# Screening of crystals of space group P2/m for a given band gap

We sought the crystal among 8 crystals of space group P2/m whose band gap is 0.73 eV, within 0.03 eV. The band gap was calculated for one candidate at a time with PBE in PySCF. The geometries come from an earlier relaxation with PBE+D3(BJ).

The following table lists the mean atomic mass, which is known for every candidate.

```
candidate  mean atomic mass (u)
HfSnSe2S2                    87
ZrPtS4                       69
Mo2Se3S                      77
HfSeS                        97
PtSnSe4                     105
PtSnTe4                     137
ZrHfS4                       66
PtSnS4                       74
```

The search is guided by a trend seen in earlier results for crystals of space group P2/m. In these, a higher mean atomic mass is mostly accompanied by a smaller band gap.

PtSnSe4 was calculated first and gave a band gap of 0.00 eV.

To raise the result, the next candidate needed a lower mean atomic mass. ZrHfS4, with 66 u, gave 0.72 eV.

It is therefore the crystal that was looked for. The search required two runs.